The question is at which strain along [0001] under uniaxial stress the uniaxial stress of GaIn2AsN2 (P3m1) reaches −1.5 GPa, within 0.3 GPa. We answer it with PBE+D3 calculations in CP2K. Keep in mind that the calculations are available at -2, -1, +1 and +2 % and at no other settings.

At −2 %, the result is −2.8 GPa. The current value is too low, and more stretching needs more tensile stress. This points to −1 % as the next setting. The run gives −1.5 GPa. This falls inside the tolerance, so no further runs are needed. In total the search took two runs.